# Dependence of the in-plane stress of ZnCdSn2O6 (R3) on biaxial strain in the (10-10) plane

At which biaxial strain in the (10-10) plane does ZnCdSn2O6 (R3) attain an in-plane stress of −2.7 GPa, within 0.4 GPa? The question was addressed by a series of LDA calculations in VASP 6.6.1. Only the settings -1.5, -0.75, +0.75 and +1.5 % can be used for the runs.

At +1.5 %, the first calculation yielded 3.2 GPa. Because more stretching needs more tensile stress, a result that is too high indicates on which side the next setting lies. +0.75 % was therefore run, giving 1.7 GPa.

Joining the last two results by a straight line puts the target at roughly −1.45 %. At −1.5 %, the nearest available setting, the result was −3.6 GPa. As the results at −1.5 % and +0.75 % fall on either side of the target, −0.75 % was calculated next and gave −1.7 GPa. No setting meets the target. The target of −2.7 GPa lies between the results for the neighbouring settings −1.5 % and −0.75 %, but neither is within the tolerance. The closest result, −3.6 GPa, was obtained with −1.5 %. Linear interpolation between the two results reaches the target at about −1.14 %.